The search covers 14 crystals of space group P-3m1 that contain oxygen for a mean nearest-neighbour distance of 2.1101 Å, within 0.0200 Å. Each candidate is run separately with PBE in VASP. Already known for all candidates is the mean atomic mass:

```
candidate	mean atomic mass (u)
BaSr2MgSn2O8	50.2
YSc2BiO6	48.4
BaCu2GeO4	50.1
Mg2GeO4	26.5
MgZn5O6	37.3
ScAlIn2O4	45.7
LaAl2BiO6	49.8
K2Si2Sn2O7	37.2
ScGaCu2O4	38.2
Sb2O3	58.3
Ca4Nb2O9	32.7
MoSe2O9	33.2
LaY2Al3O9	36.1
La2YScO6	50.8
```

The choice is guided by earlier results for crystals of space group P-3m1 that contain oxygen: a higher mean atomic mass has mostly come with a larger mean nearest-neighbour distance.

The first candidate, Ca4Nb2O9, gives 2.0877 Å. Since the result falls short of the target, the next candidate is chosen with a higher mean atomic mass. This is MoSe2O9, with a mean atomic mass of 33.2 u, and its calculation yields 1.8260 Å. Moving away from the target, MoSe2O9 shows that mean atomic mass is not the only factor. The search goes on. Since the result falls short of the target, the next candidate is chosen with a higher mean atomic mass. This is La2YScO6, with a mean atomic mass of 50.8 u, and its calculation yields 2.3052 Å. The linear estimate from the last two results is a mean atomic mass of about 43.6 u. The closest remaining candidate is ScAlIn2O4, at 45.7 u: 2.1048 Å. With this result the search has found its crystal, after four runs.